**Finding the pressure that gives Sr2HfTiO6 (P4/mmm) the right volume per atom**

At what pressure does Sr2HfTiO6 (P4/mmm) arrive at a volume per atom of 12.998 Å³, give or take 0.020 Å³? The search below answers this with optB88-vdW calculations in SIESTA. Because runs can only be performed at 0, 1.5, 3, 4.5 and 6 GPa, the question comes down to choosing among these settings.

A first calculation at 0 GPa yields 13.181 Å³. So far the result is too high. Physics offers a guide here: pressure lowers the volume per atom. Following that hint, the next run uses 3 GPa and yields 12.959 Å³.

As the target sits between the results at 0 GPa and 3 GPa, the setting 1.5 GPa in between is tried next. The result is 13.066 Å³. No available setting delivers the target of 12.998 Å³ within the tolerance. It lies between the results of the neighbouring settings 1.5 GPa and 3 GPa, of which 3 GPa is closer at 12.959 Å³. Drawing a straight line between those two results suggests the target would be met at around 2.5 GPa.